The task was to identify which of 17 crystals that contain barium has a formation energy of -0.5458 eV/atom within 0.1000 eV/atom. The formation energy was computed successively for individual candidates with r2SCAN in the unnamed code. The following table gives the mean nearest-neighbour distance of the candidates, taken from earlier calculations.

| candidate | mean nearest-neighbour distance (Å) |
|---|---|
| Ba2AlRuO6 (Fm-3m) | 2.131 |
| BaAl2SnO6 (P4/mmm) | 2.005 |
| Ba2FeBiO6 (Fm-3m) | 2.140 |
| BaZn (CsCl type) | 3.534 |
| BaCaZr2O6 (Amm2) | 2.157 |
| Ba3GaO (Pm-3m) | 2.939 |
| Ba2GeO4 (Pnma) | 2.003 |
| Ba2Sr2HfTi2NbO12 (P-4m2) | 2.150 |
| Ba2CaTi3O9 (Cmmm) | 2.124 |
| BaSnO3 (R-3c) | 2.237 |
| CsBa2AsBr2 (P-6m2) | 3.421 |
| Ba3ZrHf2O9 (P4/mmm) | 2.263 |
| BaWO4 (I4_1/a) | 1.944 |
| BaW2S6 (C2/m) | 2.418 |
| BaTiO3 (P4mm) | 2.084 |
| BaRuO3 (cubic perovskite) | 2.177 |
| Ba4ZnCdSn2 (R-3m) | 3.618 |

The choice of candidates was guided by earlier results for crystals that contain barium, in which a larger mean nearest-neighbour distance mostly goes with a higher formation energy.

The search started with BaWO4, whose formation energy comes out as -2.8761 eV/atom.

Since the result is too low, CsBa2AsBr2, whose mean nearest-neighbour distance is larger at 3.421 Å, was calculated next, giving -1.9097 eV/atom.

The value lies below the target. The next candidate, Ba4ZnCdSn2, has a larger mean nearest-neighbour distance of 3.618 Å and gives -0.5745 eV/atom.

As this value matches the target within the tolerance, the search ends with this crystal, after three runs in total.